Finding a crystal with the right volume per atom among crystals of three elements

Among 14 crystals of three elements, we are looking for one with a volume per atom of 26.931 Å³, within 0.600 Å³. We compute the volume per atom for one crystal after another, using vdW-DF-C09 in SIESTA. The mean atomic mass is known for each crystal on the list:

| candidate | mean atomic mass (u) |
|---|---|
| ZnCdO2 (P4/mmm) | 52.4 |
| CaSn3Se4 (Pm-3m) | 89.0 |
| In3Ni8Bi (P-6m2) | 85.2 |
| CuSi2P3 (Imm2) | 35.4 |
| MgSiN2 (R3m) | 20.1 |
| ZrHfSi2 (P4/mmm) | 81.5 |
| SrGaSn (P6_3/mmc) | 92.0 |
| HfPbO3 (cubic perovskite) | 86.7 |
| Ag2CO3 (P2_1/m) | 46.0 |
| TiZnNi2 (Heusler) | 57.7 |
| MgPbO2 (P4mm) | 65.9 |
| AlBAs2 (P-6m2) | 46.9 |
| LiPbN (P4_2/mmc) | 76.0 |
| CdGeAs2 (I-42d) | 83.7 |

For crystals of three elements, earlier results suggest that a higher mean atomic mass mostly goes with a larger volume per atom. That tells us which candidate to try.

1. Our first choice is LiPbN, and we get 17.199 Å³.
2. This is below the target. The next crystal is SrGaSn, whose mean atomic mass of 92.0 u is higher. It gives 27.817 Å³.
3. From the last two results, a straight line says we need a mean atomic mass of roughly 90.7 u. Among the remaining crystals, CaSn3Se4 is nearest with 89.0 u. Its result is 27.108 Å³.

This result is close enough to 26.931 Å³, which makes it the crystal we were after.